Adjustment of biaxial strain in the (010) plane to reach a prescribed density for Ta2O5 (Pmmn)

At which biaxial strain in the (010) plane does the density of Ta2O5 (Pmmn) come to 7.436 g/cm³, within 0.007 g/cm³? This is answered by PBE calculations carried out in VASP 6.6.1. Runs are restricted to -1.5, -1, -0.5 and 0 %, and no other settings can be used.

Starting at 0 %, the result is 7.399 g/cm³. It is known that stretching a crystal usually lowers its density. With the current value too low, -0.5 % was therefore chosen next, and 7.441 g/cm³ was obtained.

With this, 7.436 g/cm³ is matched within the tolerance after two runs, and the search is closed. Interpolating between the runs, a value of exactly 7.436 g/cm³ is expected at about -0.440 %.